A volume per atom of 26.813 Å³, within 0.600 Å³, is sought among 13 crystals that contain bismuth, calculating the candidates one by one with PBEsol in Quantum ESPRESSO. The table gives the known mean atomic mass of each candidate.

| candidate | structure | mean atomic mass (u) |
|---|---|---|
| BiVO4 | Cmmm | 54.0 |
| Ge2BiSb3S8 | C222 | 69.7 |
| Sr2NbBiO6 | P4/mmm | 57.3 |
| ScBiO3 | P4mm | 60.4 |
| Mg3Bi2 | C2/m | 98.2 |
| AlBBiAs | R3m | 80.4 |
| NaNb2BiO6 | Fm-3m | 51.4 |
| KHf2BiO6 | Fm-3m | 70.1 |
| AlGaBiAs | P3m1 | 95.2 |
| Sn2Pb4Bi2O13 | Imm2 | 80.6 |
| Rb2HgBiF6 | Fm-3m | 69.4 |
| Cs3Bi | Fm-3m | 151.9 |
| NaTi2BiO6 | C2/m | 42.4 |

For crystals that contain bismuth, earlier results show that a higher mean atomic mass mostly goes with a larger volume per atom, and this guides the choice. The first candidate is NaNb2BiO6, with a volume per atom of 12.720 Å³. This result is too low, so a crystal with a higher mean atomic mass is taken next: Mg3Bi2, with a mean atomic mass of 98.2 u. It gives 27.561 Å³. A straight line through the two latest results suggests a mean atomic mass near 95.8 u. The remaining crystal closest to it is AlGaBiAs (95.2 u), with a result of 27.090 Å³. This is the crystal in question, and no further candidates need be examined.